For MgSiO3 (C2/m), the thickness of a film with (100) faces is sought at which the electron affinity equals 3.231 eV to within 0.009 eV. Each run uses PBEsol in Quantum ESPRESSO. The available settings are limited to 5.2, 10.3, 15.5 and 20.7 Å.

The search begins at 5.2 Å, with a result of 3.423 eV. Settings on only one side remain after the first run, at an extreme setting, returned a value that is too high. Running 10.3 Å next gives 3.313 eV.

The value moved toward the target without reaching it. A run further on, at 20.7 Å, gives 3.237 eV. With this result inside the tolerance, the search is complete after three runs.

The following table collects every run described above, ordered as they were carried out.

| thickness (Å) | electron affinity (eV) |
|---|---|
| 5.2 | 3.423 |
| 10.3 | 3.313 |
| 20.7 | 3.237 |